### Finding the share of Ge replaced by Al for a set density in TiSiGe (Fdd2)

Runs with r2SCAN in GPAW determine the share of Ge replaced by Al at which TiSiGe (Fdd2) has a density of 5.05 g/cm³, within 0.09 g/cm³. Only the settings 0, 25, 50, 75 and 100 % are available for this search.

A first run at 0 % returns 5.52 g/cm³. The first result, from a setting at the end of the range, lies above the target. The remaining settings all lie on one side, and the search picks 25 % from them. This run returns 5.07 g/cm³. With this result inside the tolerance, the search concludes after two runs.